**Finding the pressure that gives ScInN2 (R-3m) the right minimum direct gap**

At what pressure does ScInN2 (R-3m) arrive at a minimum direct gap of 3.814 eV, give or take 0.020 eV? The search below answers this with HSEsol calculations in the unnamed code. All values refer to crystal structures that were relaxed beforehand with PBE. Because runs can only be performed at 0, 2, 4, 6 and 8 GPa, the question comes down to choosing among these settings.

To begin with, a run at 2 GPa gives 3.530 eV. The result lies below the target. To find out which way to go, a second run is made at 4 GPa, and it gives 3.627 eV.

A linear estimate from the last two runs points to roughly 7.9 GPa, so the next run uses the nearest available setting, 8 GPa, and yields 3.814 eV. At 8 GPa, with 3.814 eV, the target is reached after three runs.